The aim is to find the share of P replaced by As that brings the mean nearest-neighbour distance of GaP (zinc blende) to 2.386 Å within 0.005 Å, using PBE calculations performed in VASP. The available runs are restricted to the settings 0, 25, 50, 75 and 100 %.

The initial run is made at 25 % and gives 2.402 Å. As the value is too high and its dependence on the setting is not yet known, the next run is placed at 0 %. It gives 2.383 Å. The value is within the tolerance of the target, so the search stops here, after two runs in total.